Using UPET 0.3.1 at the PET-OMAD-S level, we searched for the biaxial strain in the (0001) plane giving GaInN2 (P3m1) a volume per atom of 13.144 Å³, within 0.030 Å³. We can carry out calculations at -1.5, -0.75, 0, +0.75 and +1.5 %, and at no other settings.

The first run, at +0.75 %, gives 13.578 Å³. The current value is too high. As stretching a crystal usually gives it more volume, −0.75 % is the sensible next step, and it gives 13.295 Å³. A straight line through the last two runs reaches the target at about −1.55 %. The nearest available setting is −1.5 %, which gives 13.154 Å³. This is close enough to 13.144 Å³, and the search ends after three runs.